Calculations with PBEsol, run in VASP, can tell us at which pressure the density of NbBiO4 (Cmmm) comes to 7.862 g/cm³, within a tolerance of 0.030 g/cm³. The calculations can only be carried out at a fixed set of settings, namely 0, 4, 8, 12 and 16 GPa.

At 0 GPa, the starting point, the result is 7.228 g/cm³. It is known that pressure raises the density. Because the result obtained so far is too low, the next run uses 4 GPa, and it yields 7.402 g/cm³. A linear estimate from the last two runs puts the target near 14.6 GPa. The nearest setting we can use is 16 GPa, and it yields 7.846 g/cm³. That result lies within the tolerance, and the search ends here, after three runs.

The table below lists every run described above, in the order in which it was carried out.

| pressure (GPa) | density (g/cm³) |
|---|---|
| 0 | 7.228 |
| 4 | 7.402 |
| 16 | 7.846 |